Which share of Ca replaced by Pb gives CaF2 (fluorite) a mean nearest-neighbour distance of 2.58 Å, within 0.01 Å? Calculations with HSE06 in the unnamed code will tell us. Our options for the calculation are 0, 25, 50, 75 and 100 %. Any answer has to be one of these.

At 75 %, the first calculation comes out at 2.46 Å. Lower than we want. A single run can't show the direction, so we take 100 % next and get 2.58 Å. And that does it. At 100 % the value is 2.58 Å, close enough to 2.58 Å, and it took two runs.